Tuning the density of MnFe2CoNi8 (Pmm2) through the biaxial strain in the (010) plane

To find the biaxial strain in the (010) plane at which MnFe2CoNi8 (Pmm2) attains a density of 8.47 g/cm³, within 0.01 g/cm³, we performed a series of PBE calculations with VASP 6.6.1. Since runs are possible only at -0.8, 0, +0.8 and +1.6 %, the answer is restricted to these values.

The first calculation, at 0 %, gives 8.59 g/cm³.

It is known that stretching a crystal usually lowers its density. As the current result was too high, this pointed to +0.8 % as the next setting, and the run there gave 8.52 g/cm³.

Drawing a straight line through the last two points suggests that the target is reached at roughly +1.37 %. At the nearest available setting, +1.6 %, the calculation yields 8.47 g/cm³.

This is close enough to the target of 8.47 g/cm³ to fall within the tolerance, which ended the search.